**Finding the strain along [001] under uniaxial stress that gives TiSi (Cmmm) a chosen maximum zone-centre phonon frequency without LO shift**

The question now is at which strain along [001] under uniaxial stress the maximum zone-centre phonon frequency without LO shift of TiSi (Cmmm) reaches 356 cm⁻¹, to within 1 cm⁻¹. I answer it with PET-OMat-S calculations in UPET 0.3.1. The runs I have available cover 0, +0.5, +1 and +1.5 % and nothing in between.

At 0 % I obtain 369 cm⁻¹. My first run used a setting at one end of the range, and the value came out too high. That leaves settings on one side only, so I try +1 % next, which gives 361 cm⁻¹. From a straight line through the two latest points I estimate about +1.62 %. So I run at +1.5 %, the nearest setting available, and find 356 cm⁻¹. That is within the tolerance, so I stop here.